The aim was to find the biaxial strain in the (001) plane at which GeS2 (Ibam) has a minimum direct gap of 2.30 eV, to within 0.01 eV, using r2SCAN+D3(BJ) calculations in VASP. The available runs are restricted to -2.4, -1.2, 0, +1.2 and +2.4 %, and intermediate settings were not computed.

A first calculation at +2.4 % yields 2.42 eV. With the first run at an extreme setting giving too high a value, there was only one way to go, and +1.2 % was run next, giving 2.39 eV.

A linear estimate from the last two runs points to about −2.4 %. We used −2.4 %, as near to this as possible, and found 2.30 eV. That is close enough to the target, 2.30 eV, and the search stops here after three runs.